This search concerns LiF (rock salt). We want the share of Li replaced by Na at which its electronic permittivity is 1.906, within 0.007. All runs use PBEsol in Quantum ESPRESSO. We did not relax the structures with the same method. The relaxation was done before, with PBE. Pick the setting from this list: 0, 25, 75 and 100 %. Other values cannot be run.

First we calculate at 25 %. This gives 2.006. The value is too high. We do not yet know the direction. A second run at 0 % gives 2.068. A linear estimate from the last two runs gives about 65 %. The nearest setting available is 75 %. There we get 1.919. Right direction, too small a step. We continue to 100 %. The result is 1.884. The target 1.906 lies between the results for 75 % and 100 %. These two settings are neighbours. Neither result is within the tolerance. The closest is 75 %, with 1.919. A straight line between the two results reaches the target at about 84 %.